The target is a band gap of 3.935 eV within 0.100 eV. Candidates are 9 crystals of space group R3, calculated successively with PBE in GPAW. The calculations use structures previously relaxed with LDA. Known values of mean atomic mass for all candidates are given below.

```
candidate	mean atomic mass (u)
Al3InO6	29.18
Ir4Si3Ge	115.72
Li2NbSbO6	32.45
Hf3Si3N8	52.27
NaLiTaNbO6	39.98
Fe4Si3Pb	64.35
Zr3Si3N8	33.57
Mn3FeSi4	41.62
Mg2TiGeO6	26.51
```

Earlier results for crystals of space group R3 show that a higher mean atomic mass mostly goes with a smaller band gap, which guides the choice.

The calculation begins with Hf3Si3N8 and yields 2.842 eV.

The result falls short of the target. Next is Zr3Si3N8, with a lower mean atomic mass of 33.57 u, which yields 2.522 eV.

Against the rule of thumb, the value for Zr3Si3N8 moved away from the target. The mean atomic mass is therefore only a partial guide, and the search proceeds. Since the value lies below the target, we turn to Al3InO6, whose mean atomic mass is lower at 29.18 u. It gives 3.939 eV.

With this result, the crystal matching 3.935 eV is found.